Determination of the share of Ag replaced by Pd at which Ag5Hg4 (I4/mmm) attains a specified mean nearest-neighbour distance

For Ag5Hg4 (I4/mmm), the share of Ag replaced by Pd is to be found at which the mean nearest-neighbour distance equals 2.806 Å within 0.004 Å. Runs are made with PBEsol in VASP. Runs are limited to the following settings: 0, 20, 60, 80 and 100 %.

The initial run is carried out at 80 % and gives 2.797 Å. The value is below the target, and the direction of change is not yet known, so 100 % is tried next. It gives 2.760 Å.

Moving this way led away from the target, so the next run is made at 60 %, yielding 2.807 Å. The result agrees with the target, 2.806 Å, to within the tolerance. The search is therefore stopped.

The following table lists every run mentioned in the preceding text, in the sequence in which the runs were made.

```json
[
  {"share replaced (%)": 80, "mean nearest-neighbour distance (Å)": 2.797},
  {"share replaced (%)": 100, "mean nearest-neighbour distance (Å)": 2.760},
  {"share replaced (%)": 60, "mean nearest-neighbour distance (Å)": 2.807}
]
```